Finding the biaxial strain in its plane that gives SnSe (single layer) a target band gap

Which biaxial strain in its plane gives SnSe (single layer) a band gap of 0.84 eV, within 0.01 eV? We address this with LDA calculations in Quantum ESPRESSO 7.5. Before computing these properties, we relaxed each structure with PBE. Calculations are available only at 0, +0.75, +1.5 and +2.25 %.

At +0.75 %, the first calculation yields 0.94 eV. This is above the target. We probe a second setting, +2.25 %, to find the trend. The result is 1.06 eV.

A linear estimate places the target near -0.50 %. The closest available setting is 0 %. The run gives 0.85 eV. The target, 0.84 eV, is thus met within the tolerance. In total the search took three runs.

The full sequence of runs is summarized below.

| strain (%) | band gap (eV) |
|---|---|
| 0.75 | 0.94 |
| 2.25 | 1.06 |
| 0 | 0.85 |